Exercise: which of 8 crystals of space group Pmmm has a density of states near the Fermi level of 0.996 states/eV per atom, within 0.030 states/eV per atom? The density of states near the Fermi level is calculated with PBE in FLEUR MaX-R8.1, one candidate at a time. The geometries come from an earlier relaxation with another method, PBEsol.

Known beforehand is the mean atomic mass of every candidate:

| candidate | mean atomic mass (u) |
|---|---|
| Zr2HfMoSi4 | 71.15 |
| ZnGeB4 | 30.21 |
| Ti3Al5 | 34.81 |
| Al3CuPtRu | 73.44 |
| Fe2CoPt | 91.43 |
| Ca3Y3Sn2 | 78.05 |
| ZnPbB4 | 52.64 |
| ZnSnB4 | 37.89 |

For crystals of space group Pmmm, earlier results show that those with a higher mean atomic mass mostly have a higher density of states near the Fermi level, so the choice follows mean atomic mass.

Calculating Al3CuPtRu first yields a density of states near the Fermi level of 0.360 states/eV per atom. To bring the value up, we choose a higher mean atomic mass. Fe2CoPt has 91.43 u and gives 1.049 states/eV per atom. To bring the value down, we choose a lower mean atomic mass. Ca3Y3Sn2 has 78.05 u and gives 1.005 states/eV per atom. This crystal meets the tolerance and ends the search.